To find where the volume per atom of Zn3HgSe2S2 (Amm2) comes to 23.2 Å³, within 0.1 Å³, we vary the biaxial strain in the (010) plane and calculate each setting with MACE-MPA-0+D3(BJ) in MACE 0.3.16. Each candidate setting must come from this list: -1, 0, +1 and +2 %.

At 0 %, the calculation returns 22.7 Å³.

So far the result is too low, and physics points the way: stretching a crystal usually gives it more volume. The search therefore tries +2 % and obtains 23.2 Å³.

This result lies close enough to the target of 23.2 Å³, and the search ends after two runs.